This search looked for a crystal among 10 crystals of four elements with a band gap of 5.232 eV, within 0.200 eV. The band gap was computed one candidate at a time, with HSE06@PBE in GPAW. Before these calculations, all structures had been relaxed with r2SCAN.

The following table lists the candidates with their mean atomic mass, which did not need to be calculated.

| candidate | structure | mean atomic mass (u) |
|---|---|---|
| AlGa2InSb4 | Cm | 96.04 |
| K4AgAuBi2 | C2/m | 109.90 |
| SnPbCl2F2 | P4mm | 72.47 |
| BaSrZrO4 | Cmcm | 54.31 |
| BaCaZr2O6 | I-42m | 45.59 |
| SrZr2PbO6 | Cmmm | 57.33 |
| Mg2Si2GeO8 | C2/m | 23.49 |
| CaZnBiF | P4/nmm | 83.36 |
| Mg2Cd3Hg3S8 | P222 | 77.76 |
| Ba2GeTe2Se2 | P2_1/m | 108.63 |

For crystals of four elements, earlier results had shown that a higher mean atomic mass mostly went with a smaller band gap. The next candidate was chosen with this in mind.

For the first candidate, Ba2GeTe2Se2, the band gap was 1.552 eV. The value was too low. The next candidate therefore had a lower mean atomic mass: BaSrZrO4, with 54.31 u, which gave 5.104 eV. Since this was close enough to 5.232 eV, this crystal was the one looked for and the search ended after two runs.